At which biaxial strain in the (001) plane does the basal-plane product of resistivity and mean free path of MoSi2 (I4/mmm) reach 65.6 ×10⁻¹⁶ Ω m², within 0.8 ×10⁻¹⁶ Ω m²? This is determined by calculations with PBEsol in VASP. No settings other than -2.4, -1.2, 0, +1.2 and +2.4 % were considered in the calculations.

At +1.2 %, the first run yields 63.5 ×10⁻¹⁶ Ω m². The result lies below the target. To find the direction, a second run is performed at 0 %, which yields 59.2 ×10⁻¹⁶ Ω m². The last step went the wrong way, so +2.4 %, on the other side, is taken next. It gives 66.1 ×10⁻¹⁶ Ω m². The target 65.6 ×10⁻¹⁶ Ω m² is thereby reached within the tolerance, and no further runs were made.

In the table below, the runs described above are given in chronological order.

| strain (%) | basal-plane product of resistivity and mean free path (×10⁻¹⁶ Ω m²) |
|---|---|
| 1.2 | 63.5 |
| 0 | 59.2 |
| 2.4 | 66.1 |